Calculations with HSE06@PBE in GPAW are used to find out which biaxial strain in the (010) plane brings the band gap of LiAgS (Cmcm) to 2.21 eV, to within 0.01 eV. For the relaxation of the crystal structures, LDA was used, a different method from the one behind these values. Only a fixed set of settings is available for the runs, namely -2, -1, 0, +1 and +2 %.

The value at 0 %, the first setting tried, is 2.28 eV. The value is above the target. Since a single run does not show the direction, a second run at +1 % is needed, and it gives 2.34 eV. The last two results suggest, using a straight line, that the target lies at about -1.2 %. The run at -1 %, the nearest available setting, gives 2.21 eV. With this value inside the tolerance, the search is finished.